At what biaxial strain in the (001) plane does FeCo3 (Pmm2) have a density of 9.006 g/cm³, within 0.010 g/cm³? PBEsol runs in GPAW 26.7.0 are used to find out. The available settings are -1, -0.5, 0, +0.5 and +1 %, and nothing in between can be run.

The first run, at +1 %, gives 8.964 g/cm³.

Current value: too low. It is known that stretching a crystal usually lowers its density. Accordingly, +0.5 % comes next and gives 9.012 g/cm³.

Here the search ends, since the result is within the tolerance.

Interpolation between the runs puts exactly 9.006 g/cm³ at roughly +0.563 %.